At which strain along [100] under uniaxial stress does the minimum direct gap of Lu2TaNbO8 (P2) come to 3.89 eV, within 0.01 eV? This was determined from PBE calculations performed in GPAW 26.7.0. Runs are available at -2.25, -1.5, -0.75 and 0 % and at no other settings.

The first run was performed at 0 % and gave 3.73 eV.

The result at the limiting setting was too low, which left a single direction open for the search. The value obtained with -1.5 % was 3.76 eV.

The value moved towards the target without reaching it. A further calculation at -2.25 % returned 3.89 eV.

The search therefore converged at -2.25 %, with 3.89 eV, after three runs.